The distance to the site's neighbours of AgAu (WC type) should reach 2.9356 Å within 0.0008 Å. The share of Au replaced by Cd is varied to find the point. Method: PET-MAD-S 1.6, program: UPET. The available settings are 0, 5.56, 8.33 and 12.5 %. No others can be run.

First setting 8.33 %. The value comes out as 2.9332 Å. The value lies below the target. A second run at 5.56 % should show the direction. It gives 2.9297 Å. Wrong direction. Next: 12.5 %, on the opposite side. Result: 2.9352 Å. The target was 2.9356 Å. This result is within the tolerance. No further runs are needed.

Each run from the steps above is listed here. The order is the order of the runs.

```
share replaced (%)	mean distance to neighbours (Å)
8.33	2.9332
5.56	2.9297
12.5	2.9352
```